Calculations with MACE-MPA-0, carried out in MACE, are used to find the biaxial strain in the (010) plane that brings the in-plane stress of ZrTi3Si2Ge2 (Pm) to -4.542 GPa, within 0.400 GPa. The data cover the settings -1.6, -0.8, +0.8 and +1.6 % and no others.

The first run, at +1.6 %, gives 4.032 GPa. The value so far is too high. Since more stretching needs more tensile stress, the next setting is +0.8 %, on the side this points to. It gives 2.091 GPa. The last two runs, joined by a straight line, point to roughly -1.93 %. -1.6 % is the closest setting available and yields -4.692 GPa. The search is complete after three runs, since the result lies within the tolerance.